At which strain along [11-20] under uniaxial stress does the transverse strain of TaNbN2 (P3m1) reach −0.249 %, within 0.050 %? Calculations with PBEsol in VASP answer this. Only the settings -2, -1, +1 and +2 % are available for runs.

The search starts at +2 % with a result of −0.479 %. So far the value is too low. Given that a crystal that is stretched in one direction usually shrinks across it, +1 % is run next and produces −0.241 %. The tolerance is met, which completes the search after two runs.